Here I looked for the number of layers that gives GaSe (P6_3/mmc) an electron affinity of 3.96 eV, allowing a deviation of 0.01 eV. All runs used PBE+D3(BJ) in GPAW 26.7.0. One thing to be aware of is that the setting cannot be varied freely. Runs are possible at 1, 2, 3 and 4 layers and at no other values.

The first run, at 1 layer, gives 3.80 eV.

Starting at an extreme setting has a useful consequence here: the value was too low, so every remaining candidate lies on the same side. The next run used 2 layers and returned 3.96 eV. This result is within the tolerance, which ends the search.